For LiSbO2 (P3m1), we search for the pressure that gives a density of 4.39 g/cm³ within 0.02 g/cm³, calculating each setting with PBE+D3 in Quantum ESPRESSO. Keep in mind that calculations are available only at 0, 1, 2 and 4 GPa, so the answer has to be one of these settings.

The first run, at 2 GPa, gives 4.55 g/cm³.

So far the result is too high. Recall that pressure raises the density. Following that, we try 0 GPa next and obtain 4.39 g/cm³.

With 4.39 g/cm³ at 0 GPa, we are within the tolerance, so the search ends here.